Target: a band gap of 0.70 eV, within 0.09 eV. Candidates: 12 crystals that contain aluminium. Each is calculated in turn with LDA in GPAW 26.7.0. The crystal structures had been relaxed with r2SCAN before these calculations. The mean atomic mass is available for all candidates. The table shows it.

\begin{tabular}{lrr}
\hline
candidate & structure & mean atomic mass (u) \\
\hline
Al2Ga2SbAs2P & Fmm2 & 62.00 \\
AlGa7N8 & P3m1 & 39.19 \\
ZnAlPS & R3m & 38.85 \\
Sc3AlB2N6 & Cm & 22.29 \\
Al3InSbP3 & Pmm2 & 51.31 \\
AlGaInN3 & P6\_3mc & 42.26 \\
Al2CuRh & P4mm & 55.10 \\
Mg3ScAl3In2O12 & Cm & 29.54 \\
AlRu & CsCl type & 64.03 \\
ZrHfAlN3 & P3m1 & 56.45 \\
Al4SbAs3 & Amm2 & 56.81 \\
Al4AsP3 & Amm2 & 34.47 \\
\hline
\end{tabular}

Earlier results cover crystals that contain aluminium. Within this group, the band gap is mostly smaller when the mean atomic mass is higher. This trend guides the next choice.

First, Sc3AlB2N6 is tried. Its band gap is 2.10 eV. The value lies above the target. So the next candidate should have a higher mean atomic mass. AlGaInN3 is chosen, at 42.26 u. Its result is 0.97 eV. A linear estimate from the last two results gives a mean atomic mass of about 47.03 u. The closest remaining candidate is Al3InSbP3, with 51.31 u. Its result is 0.85 eV. By a straight line through the last two points, the target needs a mean atomic mass of about 62.62 u. Of the remaining crystals, Al2Ga2SbAs2P is closest with 62.00 u. It yields 0.69 eV. This crystal is the one sought. The search ends after four runs.